### Matching a wanted minimum direct gap within crystals of space group Cm

Which of 14 crystals of space group Cm has a minimum direct gap of 2.17 eV, within 0.07 eV? We calculate the minimum direct gap for one candidate at a time with HSE06@PBE in GPAW 26.7.0. A relaxation with PBEsol precedes these calculations and supplies the crystal structures.

The mean atomic mass of each candidate is already known and appears in the table below.

<table>
<tr><th>candidate</th><th>mean atomic mass (u)</th></tr>
<tr><td>Pt4Se3S5</td><td>98.13</td></tr>
<tr><td>AlInBN3</td><td>32.44</td></tr>
<tr><td>Ge3PbS4</td><td>69.17</td></tr>
<tr><td>Y3Al2InN6</td><td>43.30</td></tr>
<tr><td>Mg5ZnO6</td><td>23.57</td></tr>
<tr><td>Al2Ga3AsP4</td><td>46.20</td></tr>
<tr><td>Cd2TeSe</td><td>107.85</td></tr>
<tr><td>Ge3PbSe4</td><td>92.62</td></tr>
<tr><td>Si5Ge3</td><td>44.79</td></tr>
<tr><td>Ga4AsP3</td><td>55.84</td></tr>
<tr><td>Zn3CdHgTe5</td><td>114.71</td></tr>
<tr><td>AlGa5As3P3</td><td>57.77</td></tr>
<tr><td>Al2Ga4SbP5</td><td>50.79</td></tr>
<tr><td>Al4GaP5</td><td>33.25</td></tr>
</table>

Among crystals of space group Cm, a higher mean atomic mass mostly goes with a smaller minimum direct gap, according to earlier results. The search uses this to choose among the candidates. We start with Pt4Se3S5, which gives 1.51 eV. The result lies below the target. We move to a lower mean atomic mass and take Ge3PbS4 (69.17 u), which yields 1.72 eV. Since the value is too low, the next choice is Ga4AsP3, with a lower mean atomic mass of 55.84 u. The calculation returns 2.20 eV. With this result, the crystal matches the target, and the search finishes.